Using the unnamed code with r2SCAN+rVV10, 16 crystals that contain selenium are screened one at a time for a band gap of 0.63 eV, within 0.03 eV. Prior to the calculations, each structure was relaxed with PBE. For guidance, the table gives the already known mean atomic mass of every candidate.

<table>
<tr><th>candidate</th><th>structure</th><th>mean atomic mass (u)</th></tr>
<tr><td>SnPb4Te2Se3</td><td>R3m</td><td>144</td></tr>
<tr><td>Se7S</td><td>I4/mmm</td><td>73</td></tr>
<tr><td>Ge4SeS3</td><td>R3m</td><td>58</td></tr>
<tr><td>SeS</td><td>P4/mmm</td><td>56</td></tr>
<tr><td>Pt3Te2Se4</td><td>C2/m</td><td>128</td></tr>
<tr><td>MnHgSe2</td><td>Cm</td><td>103</td></tr>
<tr><td>Zn4Cd3HgSe8</td><td>R3m</td><td>89</td></tr>
<tr><td>Ge4SeS3</td><td>Cm</td><td>58</td></tr>
<tr><td>Pb4Te2SeS</td><td>C2</td><td>149</td></tr>
<tr><td>VMnB2Se6</td><td>R-3</td><td>60</td></tr>
<tr><td>Au2BiSbSe4</td><td>Cc</td><td>130</td></tr>
<tr><td>Se3S5</td><td>I4/mmm</td><td>50</td></tr>
<tr><td>Zn2CdHgSe4</td><td>Pm</td><td>95</td></tr>
<tr><td>Ge4SeS3</td><td>Pm</td><td>58</td></tr>
<tr><td>Pb5Se3S2</td><td>C2/m</td><td>134</td></tr>
<tr><td>Zn4CdHg3Se8</td><td>R3m</td><td>100</td></tr>
</table>

As earlier results for crystals that contain selenium show, a higher mean atomic mass usually means a larger band gap. Candidates are chosen with this in mind.

The first candidate is Pt3Te2Se4, and its band gap comes out as 0.00 eV. Too low. Moving to a higher mean atomic mass, the next candidate is Pb4Te2SeS (149 u), which gives 0.82 eV. On a linear estimate, the target corresponds to a mean atomic mass of about 144 u. Running SnPb4Te2Se3, the closest remaining candidate at 144 u, gives 0.64 eV. The crystal meets the requirement, so no further candidates are checked. Total: three runs.